## Lattice parameter c of CdCu2SnTe4 (I-42m) as a function of share of Te replaced by S

Task: find the share of Te replaced by S at which CdCu2SnTe4 (I-42m) has a lattice parameter c of 12.49 Å (tolerance 0.02 Å). Method: MACE-MPA-0, in MACE. Restriction: the setting is limited to 0, 6.25, 12.5 and 25 %.

At 12.5 %, the first run gives 12.28 Å.

The result falls short of the target. To find the direction, a second run is made at 6.25 %, giving 12.37 Å.

The last step went the right way but not far enough, so 0 %, further on, is next. It gives 12.49 Å.

The result lies within the tolerance around the target 12.49 Å. The search stops after three runs.